**Screening crystals that contain indium by volume per atom**

Which of 12 crystals that contain indium has a volume per atom of 24.3 Å³, within 0.7 Å³? We calculate the volume per atom with PBEsol in Quantum ESPRESSO 7.5, one candidate at a time.

The table lists the mean atomic mass of each candidate, which we already know.

\begin{tabular}{lrr}
\hline
candidate & structure & mean atomic mass (u) \\
\hline
Al2InB3N6 & Cm & 24 \\
AlIn3Sb4 & Pmmm & 107 \\
NbInPb2O6 & Amm2 & 72 \\
Ga2InCuO4 & P-6m2 & 48 \\
In5Sb4N & R3m & 108 \\
Ga2In4As5N & C2 & 82 \\
Ga2In2Sb3As & Pm & 101 \\
In2BSb3 & Imm2 & 101 \\
In3As2P & Imm2 & 88 \\
Sc4InN5 & Immm & 36 \\
GaIn3P4 & P-43m & 67 \\
Zn4AlInO7 & P6\_3/mmc & 40 \\
\hline
\end{tabular}

Earlier results for crystals that contain indium show that those with a higher mean atomic mass mostly have a larger volume per atom. We use this to guide the choice.

First we calculate In5Sb4N, which gives a volume per atom of 30.5 Å³.

Since the value lies above the target, we move to a lower mean atomic mass and take In3As2P, at 88 u. It yields 27.2 Å³.

We fit a straight line to the last two results and read off a mean atomic mass of about 70 u. Next is NbInPb2O6, whose mean atomic mass of 72 u is closest. It gives 14.3 Å³.

A linear estimate from the last two results points to a mean atomic mass of about 84 u. We take Ga2In4As5N, at 82 u the closest remaining candidate, and obtain 23.7 Å³.

That value matches the target, 24.3 Å³, and the search ends after four runs.